For ScAlN2 (P4/mmm), I want the shear strain between [100] and [001] that puts the minimum direct gap at 0.530 eV, within 0.008 eV. The runs use vdW-DF-C09 in SIESTA. Only the settings 0, +1.5, +3 and +4.5 % can be calculated here.

The run at +4.5 % comes first and gives 0.476 eV. The first run uses the setting at one end of the range and gives a value that is too low. Only settings on one side remain, so +3 % comes next. It gives 0.535 eV. This result is within the tolerance, which ends the search after two runs. An interpolation between runs puts exactly 0.530 eV at about +3.13 %.